For LiBr (rock salt), we vary the share of Li replaced by K and calculate the effective hole mass with r2SCAN in VASP 6.6.1 until it meets 1.309 mₑ, within 0.020 mₑ. The available runs cover 0, 25, 50, 75 and 100 % and no other settings.

The first run, at 0 %, gives 0.917 mₑ. An extreme setting gives the first value, and that value is too low. The search therefore continues on the one remaining side with 25 %, which returns 1.034 mₑ.

A straight line through the two latest results meets the target near 84 %, so the next run uses 75 % and returns 1.299 mₑ. The target of 1.309 mₑ is met within the tolerance, so no further run is needed.